Picking one of the crystals of space group Pmn2_1 by its bulk modulus

I looked for a crystal among 9 crystals of space group Pmn2_1 whose bulk modulus is 135.98 GPa to within 7.00 GPa, computing one at a time with MACE-MPA-0+D3(BJ) in MACE.

The volume per atom of every candidate is already known from previous calculations:

| candidate | volume per atom (Å³) |
|---|---|
| HfSiO4 | 10.06 |
| GaAlAs2 | 22.81 |
| GaAlN2 | 10.94 |
| MgZnO2 | 11.98 |
| HfGeO4 | 11.02 |
| In2SeS | 24.66 |
| GaAlSb2 | 28.80 |
| In2TeSe | 32.54 |
| GaInSe2 | 27.29 |

Going by past results for crystals of space group Pmn2_1, those with a larger volume per atom mostly show a lower bulk modulus, and the candidate is chosen accordingly.

1. First up: HfGeO4, giving 205.03 GPa.
2. Too high. A larger volume per atom should help, so GaAlAs2 (22.81 Å³) comes next and yields 81.83 GPa.
3. As the value fell short of the target, MgZnO2, whose volume per atom is smaller at 11.98 Å³, was calculated next and gave 133.71 GPa.

This crystal fits, so the search stops.